Using PBE in SIESTA 5.4.2, we calculate the minimum direct gap of 12 crystals that contain zinc one by one until a value of 3.2 eV, within 0.1 eV, turns up. These calculations start from structures that had already been relaxed with PBEsol. The table below gives the known mean atomic mass of every candidate.

\begin{tabular}{lr}
\hline
candidate & mean atomic mass (u) \\
\hline
Sc2Zn2CdO6 (R3m) & 39 \\
MgZnAl3GaO8 (R3m) & 26 \\
Mg5ZnO6 (P-3m1) & 24 \\
Mg6ZnCdO8 (P4/mmm) & 28 \\
Mg3ZnO4 (P4/mmm) & 25 \\
Mg2ZnSnO4 (I4mm) & 37 \\
MgZn2CdSe4 (Amm2) & 73 \\
MgZnHF3 (Cmcm) & 25 \\
Mg2Zn3SeS4 (R3m) & 45 \\
ZnCdSeS (P3m1) & 72 \\
K2MgZnH6 (Fm-3m) & 17 \\
MgZnSn2O6 (R3) & 42 \\
\hline
\end{tabular}

Among crystals that contain zinc, a higher mean atomic mass has mostly gone with a smaller minimum direct gap in earlier results, and this guides which candidate we try.

Candidate one: MgZnHF3. Result: 5.6 eV. The last value is too high. A higher mean atomic mass points to MgZnSn2O6, at 42 u, which gives 2.2 eV. The linear estimate from the last two results points to a mean atomic mass near 37 u. The nearest remaining crystal is Mg2ZnSnO4 (37 u), which gives 2.3 eV. The result is below the target, which points to a crystal with a lower mean atomic mass. For MgZnAl3GaO8, with a mean atomic mass of 26 u, the value obtained is 4.1 eV. From the last two results, a linear estimate places the target at a mean atomic mass of about 31 u. Among the candidates left, Mg6ZnCdO8 with 28 u is nearest. It gives 3.3 eV. The value is within the tolerance, so the search ends with this crystal after five runs.